We want the thickness of a film with (110) faces at which NbP (I4_1md) has a mean nearest-neighbour distance of 2.4667 Å. A deviation of up to 0.0010 Å is acceptable. The calculations use PBEsol in GPAW 26.7.0. Only the settings 3.5, 5.9, 8.2 and 10.6 Å are open to us.

We begin at 5.9 Å. The result is 2.4515 Å. The value lies below the target. One point does not fix the direction. So we try 8.2 Å next, which gives 2.4607 Å. The direction was correct. The step was too short. At 10.6 Å, further along, the value is 2.4668 Å. This falls within the tolerance. No further runs are needed.